Which of 17 crystals that contain tungsten has an effective hole mass of 0.782 mₑ, within 0.010 mₑ? The effective hole mass is calculated for one candidate at a time with GLLB-SC in GPAW 26.7.0. The geometries come from an earlier relaxation with PBE+D3(BJ).

The candidates and their minimum direct gaps, as found in earlier calculations, are these:

```
candidate          minimum direct gap (eV)
WSeS (P-6m2)                           0.5
W3MoTe2Se6 (Pm)                        1.3
WMo3Se5S3 (P3m1)                       1.6
W2Mo2TeSe7 (Pm)                        1.6
W2Mo2SeS7 (Pm)                         1.7
WMoTeSe3 (Pmc2_1)                      1.4
W4TeS7 (Cm)                            1.9
WMoSe4 (Pmmn)                          1.5
WMoTeSe3 (P2/m)                        1.4
WMo3S8 (Pmm2)                          1.8
W3MoSe8 (Pmm2)                         1.4
W2Se3S (P2/m)                          1.5
W3MoSe4S4 (P3m1)                       1.3
W2Mo2Se3S5 (Pm)                        1.6
W2SeS3 (Cm)                            1.9
WMo3S8 (Imm2)                          1.9
WS2 (P6_3/mmc)                         2.2
```

The choice of candidate follows a pattern seen earlier for crystals that contain tungsten. Where the minimum direct gap is larger, the effective hole mass is mostly smaller.

The first candidate is W3MoTe2Se6, with an effective hole mass of 1.043 mₑ. To lower the result, we choose W4TeS7, whose minimum direct gap of 1.9 eV is larger. The calculation gives 0.772 mₑ. This crystal is therefore the one sought, and the search ends after two runs.